We looked for the pressure that brings the minimum direct gap of Al2GaSb3 (P3m1) to 0.62 eV, with a tolerance of 0.01 eV, using PBEsol in VASP 6.6.1. Only the settings 0, 1, 2, 3 and 4 GPa were possible for the runs.

We started at 0 GPa and got 0.48 eV.

The value from the first run, at the extreme setting, was too low. With only one direction left to go, we moved on to 2 GPa. This run gave 0.63 eV.

This is close enough to 0.62 eV, and we are done after two runs.

If we interpolate between our runs, the value would be exactly 0.62 eV at roughly 1.87 GPa.